Finding the strain along [1-100] under uniaxial stress at which GaN (wurtzite) reaches a target mean nearest-neighbour distance

The aim here is to find the strain along [1-100] under uniaxial stress at which the mean nearest-neighbour distance of GaN (wurtzite) equals 1.9527 Å to within 0.0009 Å. The calculations use SOGGA11 as implemented in VASP. Calculations are available only at -2.4, -1.2, 0, +1.2 and +2.4 %.

The first run, at 0 %, gives 1.9457 Å. So far the value is too low. It is known that stretching a crystal usually moves its atoms apart. The next run accordingly used +1.2 % and obtained 1.9490 Å. A straight line through the previous two results crosses the target at about +2.5 %. Taking the nearest available setting, +2.4 %, yields 1.9526 Å. At +2.4 %, the value is 1.9526 Å, within the tolerance of the target. This completes the search after three runs.